The question is which biaxial strain in its plane brings the film height of CrSiTe3 (single layer) to 3.396 Å within 0.007 Å. It is answered by runs with PBE in VASP 6.6.1. Runs are possible only at 0, +1, +2 and +3 %.

The search begins at 0 %, which gives 3.451 Å.

The first run used an end setting. Its result is too high. So the remaining candidates all lie on one side. The run at +2 % comes next. It yields 3.384 Å.

The target is bracketed by the runs at 0 % and +2 %. A run in between, at +1 %, gives 3.417 Å.

The search ends without a match. Between the neighbouring settings +1 % and +2 %, the results bracket 3.396 Å. Neither is close enough. The best is +2 %, with 3.384 Å. A straight line puts the target at about +1.6 %.

The runs, in the order in which they were made, are as follows.

```
strain (%)  height (Å)
0                3.451
2                3.384
1                3.417
```